Which of 13 crystals that contain tellurium has a band gap of 3.49 eV, within 0.08 eV? The band gap is determined for one candidate at a time with VASP using PBE0. Before these calculations, all structures were relaxed using r2SCAN.

Each candidate's mean atomic mass, known from the outset, is collected in the table that follows.

```
candidate      structure  mean atomic mass (u)
Mg5Te2Se2S          Imm2                    57
Cd2HgTeSeS            C2                   111
Mg2ZnCd2HgTe6         C2                   109
Be4Te3Se           P-43m                    62
HfSnTeSe2S            P1                   102
GaTlTe2           I4/mcm                   132
Ga2Te3              Imm2                   104
MgSn2PbTe4          P2/m                   122
MgCdTeSe            Pmm2                    86
AlAgTe2            I-42d                    98
Mg2ZnCd2HgTe6         P1                   109
GaBiTeS2            Imm2                    94
K4PbTe3           I4/mcm                    93
```

Since earlier results for crystals that contain tellurium show that those with a higher mean atomic mass mostly have a smaller band gap, the mean atomic mass of each candidate offered a guide to where its band gap would lie.

The first calculation, for GaTlTe2, returns 1.68 eV.

The value lies below the target, which points to a candidate whose mean atomic mass is lower. For K4PbTe3, with 93 u, the result is 2.21 eV.

Because the last value is too low, Mg5Te2Se2S is chosen next for its lower mean atomic mass of 57 u, yielding 3.49 eV.

This crystal is therefore the one that was sought, and the search ended there.